In this example, the question is which of 12 crystals that contain oxygen has a density of states at the Fermi level of 0.237 states/eV per atom, within 0.020 states/eV per atom. We calculate the density of states at the Fermi level for one candidate at a time, using PBE in SIESTA. For the geometry, the structures were taken as relaxed earlier with PBEsol. To guide the choice, the table below gives the known mean atomic mass for every candidate.

| candidate | mean atomic mass (u) |
|---|---|
| MgCuO2 (R-3m) | 29.96 |
| MgCoO2 (R-3m) | 28.81 |
| Hf4Al2CO (P-3m1) | 99.49 |
| Ba2VSbO6 (Pm) | 54.34 |
| La2TiGaO6 (P4/mmm) | 49.14 |
| Ba2VBiO6 (Pm) | 63.06 |
| MnAl3O6 (R3) | 23.19 |
| TiAl3O6 (R3) | 22.48 |
| V4Al2CO (P-3m1) | 35.72 |
| Zr4Al2CO (P-3m1) | 55.86 |
| MgFeO2 (R-3m) | 28.04 |
| Ti4Al2CO (P-3m1) | 34.18 |

Earlier results for crystals that contain oxygen show that those with a higher mean atomic mass mostly have a lower density of states at the Fermi level. We can use this to guide the choice.

As a first try, La2TiGaO6 gives 0.313 states/eV per atom. Because the result is too high, we choose Zr4Al2CO, whose mean atomic mass of 55.86 u is higher. Its result is 0.429 states/eV per atom. This time the rule of thumb did not hold: Zr4Al2CO took us further from the target. Clearly the mean atomic mass is not the only factor, so we go on. Because the result is too high, we choose Ba2VBiO6, whose mean atomic mass of 63.06 u is higher. Its result is 0.227 states/eV per atom. This is the crystal we were looking for, so the search is finished.